Our goal was a lattice parameter c of 29.694 Å, within 0.100 Å, for Zn5TeS4 (I-4m2). The question was which share of Zn replaced by Cd gave this, and we found out by calculation with PET-OMat-S in UPET. We restricted ourselves to 0, 40, 60, 80 and 100 %, because no calculations could be carried out at any other setting.

As a starting point we chose 80 %. The result was 30.013 Å. Too high. One run did not tell us the direction, so we made a second one at 60 % and got 29.668 Å. That was close enough, and the search ended here. If we interpolated between our runs, exactly 29.694 Å would come at about 61.5 %.